# Selection of a crystal with a target substitution energy from point defects in crystals that contain oxygen

The question addressed here is which of 14 point defects in crystals that contain oxygen has a substitution energy of 4.9 eV, within 0.3 eV. The substitution energy is calculated with PBE in VASP, one candidate at a time.

For each candidate, the change in volume per atom has been obtained in earlier calculations. These values are as follows.

| candidate | crystal structure | defect | change in volume (%) |
|---|---|---|---|
| Ga2CdO4 | spinel | Zn-doped, cell of 28 atoms | 0.591 |
| Sr2LaFeO6 | R-3 | Ba-doped, cell of 30 atoms | 1.114 |
| ScAlMgO4 | R3m | Ti-doped, +0.5% biaxial strain in the (0001) plane, cell of 28 atoms | 1.305 |
| MgZn3O4 | I-42m | Al-doped, cell of 32 atoms | −0.169 |
| ZnBe3O4 | Amm2 | F-doped, cell of 32 atoms | 3.196 |
| ZnO | rock salt | Mg-doped, cell of 32 atoms | −0.369 |
| PbO2 | P4_2/mnm | F-doped, cell of 24 atoms | 1.725 |
| Sr2TiTaO6 | P4/mmm | Hf-doped, cell of 40 atoms | 1.705 |
| BaTiO3 | P4mm | F-doped, −2.4% biaxial strain in the (001) plane, cell of 30 atoms | −5.255 |
| RuBiO3 | R3c | Sn-doped, cell of 30 atoms | −1.205 |
| Sc2AlInO6 | R3 | Mo-doped, cell of 40 atoms | −0.854 |
| TaNbO5 | Pmn2_1 | P-doped, cell of 28 atoms | 9.989 |
| GaInO3 | Cm | Hg-doped, cell of 30 atoms | 2.500 |
| ZnCdO2 | R3m | F-doped, cell of 28 atoms | 1.014 |

Among point defects in crystals that contain oxygen, a larger change in volume per atom has mostly gone with a higher substitution energy in earlier results, and the search makes use of this.

Starting with Ti-doped ScAlMgO4, the calculation gives a substitution energy of 1.3 eV.

Since the value is too low, a candidate with a larger change in volume per atom follows, namely F-doped ZnBe3O4 with 3.196 %. The calculation gives 1.7 eV.

This is too low, so a crystal with a larger change in volume per atom is taken next: P-doped TaNbO5, whose change in volume per atom is 9.989 %. It gives 6.3 eV.

The search ends here without a match. Taken together with the guiding rule, the results so far place the change in volume per atom of the wanted crystal between 3.196 % and 9.989 %, yet none of the untried candidates falls in this interval. The closest result, obtained after three runs, was that of P-doped TaNbO5, at 6.3 eV.